The aim is to find, among 10 crystals that contain scandium, a crystal whose volume per atom is 15.14 Å³ within 0.20 Å³. Each candidate is calculated in turn with PBEsol in VASP. Known for all candidates is the mean atomic mass, listed here:

| candidate | structure | mean atomic mass (u) |
|---|---|---|
| ScTiPt2 | Amm2 | 120.7 |
| ScInO3 | Cc | 41.6 |
| BaSc2ZrO6 | P2_1/c | 41.4 |
| RbScHf2O6 | P4/mmm | 58.3 |
| La5ScO9 | P3m1 | 58.9 |
| La2Sc8AlInN12 | C2/m | 39.5 |
| La2ScRuO6 | I4/m | 52.0 |
| Sc4GaN5 | C2/m | 32.0 |
| ScMn2InO6 | P-3m1 | 36.6 |
| SrScB4C4 | P4/m | 22.4 |

For crystals that contain scandium, earlier results show that the volume per atom is mostly larger when the mean atomic mass is higher, so the next candidate is chosen with that in mind.

La2Sc8AlInN12 comes first. Its volume per atom is 12.32 Å³. Since the value is too low, RbScHf2O6 follows, with its higher mean atomic mass of 58.3 u. The result is 14.69 Å³. A straight line through the last two results puts the target at a mean atomic mass of about 61.9 u. Of those left, La5ScO9 comes nearest (58.9 u), and it gives 15.13 Å³. Its result matches the target of 15.14 Å³ within the tolerance, and the search stops after three runs.